This section describes a search: at which biaxial strain in the (100) plane does the volume per atom of Zn3CdSe2S2 (Cmm2) come to 23.452 Å³, within 0.040 Å³? The calculations were done with PBE, using Quantum ESPRESSO 7.5. Keep in mind that calculations can be run only at 0, +0.8, +1.6 and +2.4 %, so the answer has to be one of these settings.

A first run at 0 % yields 23.227 Å³.
The result so far is too low, and stretching a crystal usually gives it more volume. On that basis the search continues with +1.6 %, which returns 23.693 Å³.
Drawing a straight line through the last two results, we expect the target at about +0.77 %. The nearest setting we can use is +0.8 %, and it gives 23.452 Å³.
That is close enough to the target of 23.452 Å³, and the search stops after three runs.